This search determines the biaxial strain in the (0001) plane that gives BN (P6_3/mmc) a minimum direct gap of 3.777 eV within 0.020 eV. Each run is an rVV10 calculation in Quantum ESPRESSO 7.5. No runs can be made at settings other than -2.4, -1.2, 0, +1.2 and +2.4 %.

The initial run is at 0 %. It gives 3.583 eV. Too low so far. To find out which way to go, a second run is made at −1.2 %, with the result 3.682 eV. The linear estimate from the last two runs is about −2.4 %. The closest setting that can be run is −2.4 %, and it gives 3.780 eV. This is within the tolerance, and the search ends here.